## Adjustment of share of B replaced by Al to a target mean nearest-neighbour distance in BP (single layer)

The target is a mean nearest-neighbour distance of 1.9091 Å for BP (single layer), with a tolerance of 0.0200 Å. The share of B replaced by Al is varied between runs, each calculated with PET-OMAD-S+D3(BJ) in UPET 0.3.1. At settings other than 0, 25, 50, 75 and 100 %, no runs could be done.

At 100 %, the first calculation yields 2.2612 Å. The value from the first run is too high, and that run used the extreme setting. Accordingly, the search continues on the one remaining side with 50 %, which gives 1.9607 Å.

Since the result moved toward the target without reaching it, the next run is made further on, at 25 %. It yields 1.9101 Å. This result is close enough to the target of 1.9091 Å, so the search stops here, after three runs in total.